For LiGaSe2 (R3m), we look for the thickness of a film with (11-20) faces that gives a minimum direct gap of 1.37 eV, to within 0.04 eV. Each run is a PBE calculation in GPAW. Only the settings 4.1, 6.1, 8.1 and 10.1 Å are open to calculation, and no values in between can be tried.

We begin at 4.1 Å and obtain 2.62 eV.

An extreme setting was used first, and it produced a value above what we want. The search can only go one way from there. The next run, with 8.1 Å, gives 1.35 eV. This is within the tolerance, and the search ends here after two runs.